## Finding the biaxial strain in the (0001) plane that gives VPtSnSe6 (P3m1) a chosen maximum atomic spin moment

For VPtSnSe6 (P3m1), we look for the biaxial strain in the (0001) plane that gives a maximum atomic spin moment of 1.52 μB within 0.01 μB. The maximum atomic spin moment is calculated with rev-vdW-DF2, using VASP. Runs can be done at -1, 0, +1 and +2 %, and at no other setting.

Run 1 is at 0 % and gives 1.44 μB. The value is below the target. With only one run we cannot tell which way to move, so we try +2 %. The result is 1.52 μB. This result is within the tolerance, and the search ends after two runs.